# Matching a required longitudinal speed of sound across crystals of space group R3m

The aim was to find, among 12 crystals of space group R3m, a crystal whose longitudinal speed of sound equals 2.06 km/s to within 0.10 km/s. Each candidate was calculated in turn using PBEsol in the unnamed code. Values of mean nearest-neighbour distance for each candidate, taken from earlier calculations, are listed below.

```
candidate  mean nearest-neighbour distance (Å)
TaVWC2                                   2.104
Ti7TaC4                                  2.088
ZnSnAsP                                  2.447
Ge11Pb3                                  2.531
GaInAsP                                  2.427
Ga4SbAs2P                                2.440
AlInP2                                   2.407
GaIn3SbP3                                2.491
Tl3BiSe3                                 2.866
AgSbS2                                   2.529
HfNbC                                    2.196
AgAuSn                                   2.833
```

In previous work on crystals of space group R3m, crystals with a larger mean nearest-neighbour distance were found for the most part to have a lower longitudinal speed of sound. This observation informed the order in which candidates were examined. For the first candidate, TaVWC2, the calculation gave 6.28 km/s. To lower the value, a candidate with a larger mean nearest-neighbour distance was selected. Tl3BiSe3, with 2.866 Å, gave 2.00 km/s. As the value lies within the tolerance, this is the crystal sought, found after two runs.